At which strain along [001] under uniaxial stress does the mean nearest-neighbour distance of Mg2Si (antifluorite) reach 2.736 Å, within 0.002 Å? Calculations with PW91 in VASP answer this. Only the settings -3, -1.5, 0, +1.5 and +3 % are available for a run, and the search stays within them.

At 0 %, the first calculation yields 2.754 Å. The current result is too high. Since stretching a crystal usually moves its atoms apart, the next run moves to -1.5 %, which gives 2.745 Å. From a straight line through the last two points, the target lies at about -3.0 %. The nearest setting, -3 %, gives 2.736 Å. The search ends here, since the result matches 2.736 Å within the tolerance.